The task is to find the biaxial strain in the (110) plane at which GaCuSe2 (I-42d) has a density of 5.58 g/cm³, to within 0.01 g/cm³. The calculations use PBEsol in the unnamed plane-wave code. For this question, results exist at 0, +0.75, +1.5 and +2.25 % only.

A first calculation at 0 % yields 5.63 g/cm³. The value so far is too high. Since stretching a crystal usually lowers its density, the next setting to try is +0.75 %, which gives 5.58 g/cm³. This is close enough to 5.58 g/cm³ to stop, after two runs in total.